**Searching crystals that contain phosphorus for a given density**

Task: among 9 crystals that contain phosphorus, find one with a density of 3.534 g/cm³, within 0.090 g/cm³. The density is calculated one candidate at a time with r2SCAN+rVV10 in the unnamed plane-wave code. Known in advance, the mean atomic mass of each candidate is listed below:

| candidate | structure | mean atomic mass (u) |
|---|---|---|
| GaAsP2S6 | R3 | 40 |
| ZnSnAsP | Cc | 72 |
| GaP | wurtzite | 50 |
| Al2PN | P3m1 | 25 |
| GaAsP2Se6 | R3 | 68 |
| MgSiP2 | I-42d | 29 |
| Al3SbAsP | Imm2 | 51 |
| Al2In4Sb5P | P3m1 | 96 |
| Al3GaP2N2 | P3m1 | 30 |

For crystals that contain phosphorus, a higher mean atomic mass has mostly come with a higher density in earlier results, and the choice uses this. Starting with MgSiP2 gives 2.290 g/cm³. The last result is below the target, so the search moves to a higher mean atomic mass. Al3SbAsP, with 51 u, gives 3.575 g/cm³. The search ends here, after two runs. This crystal is the one sought.